# Setting the biaxial strain in the (111) plane for a given band gap of MgO (rock salt)

The question is at which biaxial strain in the (111) plane the band gap of MgO (rock salt) reaches 4.333 eV, within 0.050 eV. It is answered by PBEsol calculations in VASP. Only the settings 0, +1.5, +3 and +4.5 % can be used for the runs.

The search is started at 0 %, where 4.650 eV results. Too high a value was returned by the first run, made at an extreme setting. This left settings on a single side, of which +3 % was taken next. It gave 3.987 eV.

From a straight line through the last two results, the target is expected near +1.4 %. The run is made at +1.5 % and gives 4.314 eV. The target of 4.333 eV is reached within the tolerance. No further settings were tried.

The runs are summarised below in the order in which they were made.

```
strain (%),band gap (eV)
0,4.650
3,3.987
1.5,4.314
```